Search over the pressure for a target volume per atom of Zn4TeSe3 (P-43m)

This search looked for the pressure that gave Zn4TeSe3 (P-43m) a volume per atom of 24.4 Å³, within 0.1 Å³. The volume per atom was calculated with Stillinger-Weber, using LAMMPS. Because runs were possible at 0, 2, 4 and 8 GPa only, the search was restricted to this set of settings.

The search began at 8 GPa, with a result of 22.0 Å³. At this point the value was too low. From physics, pressure lowers the volume per atom. Following this, 4 GPa was run next and gave 23.1 Å³. A straight line through the last two runs reached the target at about −0.7 GPa. The nearest available setting was 0 GPa, which gave 24.3 Å³. This met the target of 24.4 Å³ within the tolerance, so the search was complete.